Choice of strain along [1-100] under uniaxial stress for a target minimum direct gap of Sc2Ge2Te5 (P-3m1)

We search for the strain along [1-100] under uniaxial stress that brings the minimum direct gap of Sc2Ge2Te5 (P-3m1) to 0.74 eV, within 0.01 eV, using rVV10 calculations in the unnamed plane-wave code. Runs can be made at 0, +1, +2 and +3 % and at no other settings.

We start at +3 % and obtain 0.68 eV. With the value of the first run too low at the extreme setting, the search can proceed in one direction only. It continues with +1 %, giving 0.81 eV. By linear estimate from the last two runs, the target lies at about +2.1 %. The run at +2 %, the nearest setting available, gives 0.74 eV. The result is within tolerance, which ends the search after three runs.

The table lists every run above in the order carried out.

```
strain (%)  minimum direct gap (eV)
3                              0.68
1                              0.81
2                              0.74
```